# Strain along [0001] under uniaxial stress needed to reach a target band gap in Ba3SrNb2O9 (P-3m1)

We look for the strain along [0001] under uniaxial stress at which the band gap of Ba3SrNb2O9 (P-3m1) equals 2.92 eV, allowing a tolerance of 0.01 eV. The answer comes from calculations with PBE in SIESTA 5.4.2. The crystal structures were relaxed beforehand with PBEsol, a different method from the one used for the values here. Calculations are available only at the following settings: -2, -1, 0, +1 and +2 %.

The search starts at 0 %, and the value there is 2.96 eV. Too high so far. A second point is needed to see the direction, and the run at +2 % gives 3.01 eV. A straight line through the last two runs reaches the target at about −1.6 %. The nearest available setting is −2 %, which gives 2.89 eV. The last two results, joined by a straight line, reach the target at about −1.0 %. Taking the nearest available setting, −1 %, gives 2.93 eV. Since this lies within the tolerance, the search is finished.

The table below lists every run described above, in the order in which it was carried out.

| strain (%) | band gap (eV) |
|---|---|
| 0 | 2.96 |
| 2 | 3.01 |
| −2 | 2.89 |
| −1 | 2.93 |